Search among crystals of space group I-4m2 for a specified minimum direct gap

Among 9 crystals of space group I-4m2, one is sought whose minimum direct gap equals 0.205 eV to within 0.050 eV. Calculations with PBE+D3(BJ) in Quantum ESPRESSO are made for a single candidate at a time. Structural relaxation was carried out separately, with PBEsol, before the present calculations were run.

The table below lists the known mean atomic mass of each candidate.

```
candidate   mean atomic mass (u)
Al2InSb2As                 81.20
Cd2HgS3                    86.93
Mg2Zn3O5                   32.47
Al2InAsP2                  50.94
AlGa2Sb3                   88.62
MgCd2Se3                   81.01
MgZn2O3                    33.84
Al5As4P                    46.56
Cd2HgTe3                  134.70
```

Previous results show a tendency, within crystals of space group I-4m2, for a higher mean atomic mass to go with a smaller minimum direct gap. This informs the order in which candidates are examined.

Starting with Al5As4P gives a minimum direct gap of 1.565 eV. Since the result is above the target, AlGa2Sb3 is chosen next for its higher mean atomic mass of 88.62 u. Its result is 0.408 eV. With the value above the target, a candidate with a higher mean atomic mass is needed, and Cd2HgTe3 (134.70 u) gives 0.199 eV. Cd2HgTe3 gives 0.199 eV, close enough to 0.205 eV. The search took three runs.